## Tuning the density of W4TeSe7 (P3m1) by biaxial strain in the (0001) plane

This section determines, by PET-OMAD-S+D3(BJ) calculations in UPET, the biaxial strain in the (0001) plane for which the density of W4TeSe7 (P3m1) is 9.85 g/cm³, within 0.02 g/cm³. Results may be obtained at -1, 0, +1 and +2 %, but not at intermediate or other settings.

At 0 %, the first run yields 10.14 g/cm³.
At this stage the result was too high. It is known that stretching a crystal usually lowers its density. Accordingly, the search moved to +2 %, where the calculated value was 9.85 g/cm³.
This satisfies the tolerance. In total the search comprised two runs.